# Finding a target mean nearest-neighbour distance among crystals that contain gold

Which of 15 crystals that contain gold has a mean nearest-neighbour distance of 1.6823 Å, within 0.0300 Å? This is answered by calculating the mean nearest-neighbour distance of one candidate at a time, with MACE-MPA-0 in MACE 0.3.16. Below, the candidates are listed with their mean atomic mass, which did not need to be calculated for the search.

| candidate | structure | mean atomic mass (u) |
|---|---|---|
| AuPt | R-3m | 196 |
| Ga3AuAs2Se2 | P-4m2 | 89 |
| Ni7Au | Fm-3m | 76 |
| AuBiP2O7 | C2 | 53 |
| InAuSn | Amm2 | 144 |
| CdAuSn | P6_3/mmc | 143 |
| InAu2Sn2Sb | P-4m2 | 145 |
| Cu2AuPdSn2 | I4mm | 111 |
| GaAuS2 | P3m1 | 83 |
| LaTaCoAu | Amm2 | 144 |
| GaAuTeSe | P4/mmm | 118 |
| GaAuGeTe4 | I-4 | 121 |
| InCu2Au2Sn | I4mm | 126 |
| InAuO | Cmme | 109 |
| NdFeAuSi3 | P-6m2 | 80 |

The choice of candidates is guided by earlier results for crystals that contain gold. In these, a higher mean atomic mass has mostly come with a larger mean nearest-neighbour distance. The search starts with Ga3AuAs2Se2, whose mean nearest-neighbour distance turns out to be 2.5057 Å. To bring the result down, the search picks a crystal with a lower mean atomic mass: Ni7Au (76 u). It gives 2.5571 Å. Against the rule of thumb, the result moved away from the target with Ni7Au. The mean atomic mass does not account for everything, so the search goes on. To bring the result down, the search picks a crystal with a lower mean atomic mass: AuBiP2O7 (53 u). It gives 1.6685 Å. The search stops here, since this crystal is the one that was looked for.